Which of 14 crystals that contain carbon has a density of 4.26 g/cm³, within 0.40 g/cm³? To answer this, the density is calculated with PBEsol in VASP for one candidate after another. The following table gives the mean atomic mass of every candidate. These values are known beforehand.

| candidate | mean atomic mass (u) |
|---|---|
| TiC (P3m1) | 29.94 |
| Zr4CrC2N3 (I4/mmm) | 48.29 |
| Li2As2C (I4/mmm) | 35.15 |
| ZrC (rock salt) | 51.62 |
| Ta2Nb2C3N (P3m1) | 74.72 |
| ZnP2C (I-42d) | 34.83 |
| CuCNO (P6_3mc) | 26.39 |
| NaAlH2CO5 (Imma) | 14.40 |
| Hf5Nb3C8 (P4/mmm) | 79.20 |
| TiAlMoC (P-3m1) | 45.70 |
| VWC (I-4m2) | 82.26 |
| Ti2CN (R-3m) | 30.44 |
| Si4Ge3C (Pm) | 42.78 |
| NbSiGe2Sn2C2 (P3m1) | 65.96 |

The selection is guided by a trend seen in earlier results for crystals that contain carbon: a higher mean atomic mass mostly comes with a higher density.

Starting with NaAlH2CO5, the calculated density is 2.47 g/cm³. The result is below the target. We therefore move to a crystal with a higher mean atomic mass, namely CuCNO (26.39 u), which gives 3.68 g/cm³. From the last two results, a straight line reaches the target at a mean atomic mass of roughly 32.14 u. The remaining candidate closest to this is Ti2CN, at 30.44 u, and it gives 5.27 g/cm³. The result is above the target. We therefore move to a crystal with a lower mean atomic mass, namely TiC (29.94 u), which gives 4.51 g/cm³. The result lies within the tolerance, which makes this the crystal the search set out to find.